Finding the share of Ba replaced by Ca that gives Ba3PbO (Pm-3m) a chosen density

For Ba3PbO (Pm-3m), I searched for the share of Ba replaced by Ca that gives a density of 6.087 g/cm³ within 0.070 g/cm³, using calculations with PBEsol in VASP. Only 0, 33.3, 66.7 and 100 % could be used as settings in my runs.

I started at 66.7 % and got 5.620 g/cm³. The first result was too low. To see which direction would bring it up, I also calculated at 0 % and got 6.508 g/cm³. A linear estimate from the last two runs put the target at about 32 %. I could not use that value exactly, so I ran 33.3 % instead and obtained 6.111 g/cm³. That is close enough to the target of 6.087 g/cm³, and the search ended after three runs.